Among 10 crystals of space group P4/mmm that contain chlorine, I looked for one with an effective electron mass of 0.39 mₑ to within 0.02 mₑ. The calculations were done with PBEsol in VASP, one candidate at a time.

Earlier calculations give the band gap for every candidate, as follows:

| candidate | band gap (eV) |
|---|---|
| K2PtCl4 | 1.8 |
| SrLi4Se2Cl2 | 2.8 |
| K2LiInCl6 | 1.4 |
| LaBi2ClO4 | 1.1 |
| CsKSn2Cl6 | 0.5 |
| CaMgCl4 | 3.2 |
| Cs3RbIBrCl2 | 4.1 |
| CsRbBa2Cl6 | 4.5 |
| LiInCl2 | 1.5 |
| CsGeBrCl2 | 0.3 |

What helps here is that, for crystals of space group P4/mmm that contain chlorine, earlier results show a larger band gap mostly going with a larger effective electron mass. I picked candidates on that basis.

1. The first calculation, for CaMgCl4, gave 0.42 mₑ.
2. That is too high, so the next candidate has a smaller band gap: SrLi4Se2Cl2, with 2.8 eV. It gave 0.73 mₑ.
3. The result for SrLi4Se2Cl2 did not follow the rule of thumb and moved away from the target. The band gap is clearly not the only thing that matters, so I kept going. Since the result is above the target, I moved to a smaller band gap and took CsKSn2Cl6 (0.5 eV), which gave 0.14 mₑ.
4. A linear estimate from the last two results points to a band gap of about 1.5 eV. I took LiInCl2, the nearest of those left with 1.5 eV, and got 0.39 mₑ.

With 0.39 mₑ, LiInCl2 meets the target of 0.39 mₑ. In all, this took four runs.